At which biaxial strain in the (001) plane does TiTaCo2Rh2Ru2 (Pmmm) reach a mean nearest-neighbour distance of 2.570 Å, within 0.003 Å? We answer this with PET-OMAD-S calculations in UPET. Only the settings -2.4, -1.2, 0, +1.2 and +2.4 % are available for runs.

Starting at 0 %, the calculation yields 2.628 Å. The value so far is too high. Since stretching a crystal usually moves its atoms apart, the next run uses −2.4 %, which gives 2.569 Å.

The target of 2.570 Å is thus met within the tolerance after two runs. By interpolation, the setting for exactly 2.570 Å is about −2.36 %.